Which biaxial strain in its plane brings the electron affinity of Bi2Sb4Te9 (single layer) to 4.71 eV, within 0.03 eV? The answer is sought with PBE in VASP. Calculations are available only at the following settings: -2, -1, 0, +1 and +2 %.

The search begins at -2 %, with a result of 4.11 eV. The opening run took the outermost setting and fell short of the target. This leaves a single direction open. Moving to 0 % gives 4.42 eV. The linear estimate from the last two runs is about +1.9 %. We take +2 %, the nearest setting available, and obtain 4.70 eV. The result is close enough to the target of 4.71 eV, and the search stops here.